Among 13 crystals of two elements, we search for a minimum direct gap of 1.29 eV, with a tolerance of 0.08 eV. The minimum direct gap is calculated for one candidate after another, with revPBE+D3(BJ) in GPAW.

We already have the volume per atom for each candidate from earlier calculations. Here they are.

```
candidate           volume per atom (Å³)
GeO2 (I4_1/amd)                   10.691
CdS (zinc blende)                 24.690
SnS2 (CdI2 type)                  21.593
CdTe (wurtzite)                   33.833
AlH3 (R-3c)                        7.622
ZnO (zinc blende)                 12.100
GaP (wurtzite)                    20.372
ZnSe (zinc blende)                22.287
SnSe2 (CdI2 type)                 24.695
BP (wurtzite)                     11.295
ZnS (zinc blende)                 19.189
ZnTe (zinc blende)                27.584
InP (wurtzite)                    25.189
```

For crystals of two elements, earlier results show that the volume per atom and the minimum direct gap mostly move in opposite ways. So a larger volume per atom points to a smaller minimum direct gap. I chose candidates with this in mind.

The first candidate is AlH3. Its minimum direct gap comes out as 3.07 eV.

Since the result is too high, we look for a larger volume per atom. SnSe2 has 24.695 Å³. Its result is 0.84 eV.

A straight line through the last two results puts the target at a volume per atom of about 21.250 Å³. Of the crystals left, SnS2 comes closest, at 21.593 Å³. It gives 1.69 eV.

We draw a straight line through the last two results. It meets the target at a volume per atom of about 23.053 Å³. The nearest remaining crystal is ZnSe (22.287 Å³). Its result is 1.50 eV.

The result is above the target. The next candidate should have a larger volume per atom. We choose CdS, at 24.690 Å³. It gives 1.27 eV.

This is within the tolerance of the target. So this is the crystal we were looking for.